**NiGe (Pnma): the share of Ge replaced by Si needed for a target density**

This search finds the share of Ge replaced by Si that gives NiGe (Pnma) a density of 7.27 g/cm³, within 0.10 g/cm³. Each run is a PBE calculation in VASP. Calculations are available only at 0, 25, 50, 75 and 100 %.

The search starts at 0 %, which gives 7.94 g/cm³. Starting from an end of the range gave a value that was too high. All remaining settings lie on one side, and 25 % is next. The result is 7.47 g/cm³.

The step helped but did not reach the target. A run further on, at 50 %, yields 6.97 g/cm³. Between 25 % and 50 % the result crosses 7.27 g/cm³, yet neither setting falls within tolerance. The nearer of the two is 25 %, giving 7.47 g/cm³. Interpolating linearly between them gives about 35 % for the target.